For NaH (rock salt), we look for the share of Na replaced by Li at which the density equals 0.832 g/cm³ to within 0.030 g/cm³. Each run uses r2SCAN+D3(BJ)-ATM in the unnamed code. The setting can take the values 0, 25, 50, 75 and 100 %, and runs at intermediate settings are not possible.

The search begins at 50 %, which gives 1.214 g/cm³. Too high, but a single run does not tell us the direction. At 25 % the result is 1.358 g/cm³. Since the last step moved away from the target, we try 75 % on the other side. The result is 1.048 g/cm³. Since the last step fell short, we go on to 100 %, which returns 0.848 g/cm³. With this, the target is met and the search is complete.